Target: an ionisation energy of 4.8 eV, within 0.1 eV, among 10 films with (11-20) faces. Candidates are calculated sequentially with r2SCAN in the unnamed plane-wave code. Each candidate's band gap has already been calculated. The values are summarised in the table below.

| candidate | crystal structure | film | band gap (eV) |
|---|---|---|---|
| Zn2SeS(11-20) | P3m1 | 5.8 Å | 3.01 |
| InBiO3(11-20) | R3c | 11.7 Å | 2.76 |
| GaAlAs2(11-20) | P3m1 | 4.0 Å | 2.22 |
| Al2CS(11-20) | R3m | 10.4 Å | 1.23 |
| Ga2BiSb(11-20) | R3m | 4.5 Å | 0.99 |
| ZnAlPS(11-20) | R3m | 13.4 Å | 2.18 |
| La2MgMnO6(11-20) | R-3 | 11.0 Å | 1.91 |
| Hg2SeS(11-20) | P3m1 | 6.4 Å | 1.32 |
| RbBrO3(11-20) | R3m | 12.3 Å | 4.60 |
| ZrZnN2(11-20) | P3m1 | 8.2 Å | 2.49 |

The search draws on a trend seen in earlier results for films with (11-20) faces, where a larger band gap mostly comes with a higher ionisation energy. The calculation for La2MgMnO6(11-20), the first candidate, yields an ionisation energy of 6.0 eV. Too high. The next choice is Ga2BiSb(11-20), whose band gap of 0.99 eV is smaller, and it yields 4.8 eV. This crystal meets the target of 4.8 eV, which concludes the search after two runs.